The aim was to find the biaxial strain in the (001) plane that brings the density of AlGaIn2O6 (Cm) to 5.48 g/cm³, within 0.01 g/cm³. The calculations used PBE in VASP 6.6.1. Only the settings 0, +1, +2 and +3 % can be computed.

At 0 %, the first calculation gave 5.75 g/cm³.

So far the result is too high. It is known that stretching a crystal usually lowers its density. The search therefore moves to +1 %. There the value is 5.66 g/cm³.

A linear estimate from the last two runs places the target near +3.0 %. We used the nearest available setting, +3 %, and obtained 5.49 g/cm³.

This lies within the tolerance of the target value. No further runs are needed.

The following table summarizes every run in the sequence in which it was carried out.

```
strain (%)  density (g/cm³)
0                      5.75
1                      5.66
3                      5.49
```